Our task concerns Li2PtF6 (P4_2/mnm). We look for the biaxial strain in the (001) plane at which its mean nearest-neighbour distance is 1.9687 Å, within 0.0005 Å. The calculations use PET-OMAD-S and run in UPET. Only the following settings can be chosen for a run: 0, +1, +2 and +3 %.

We begin at 0 %. The first run gives 1.9612 Å. The current value is too low. Here the physics helps, since stretching a crystal usually moves its atoms apart. The next setting is therefore +1 %. It gives 1.9652 Å.

Let us use a straight line through the last two results. It suggests about +1.9 %. The closest setting we can run is +2 %. The result there is 1.9690 Å. This result is within the tolerance. No more runs are needed.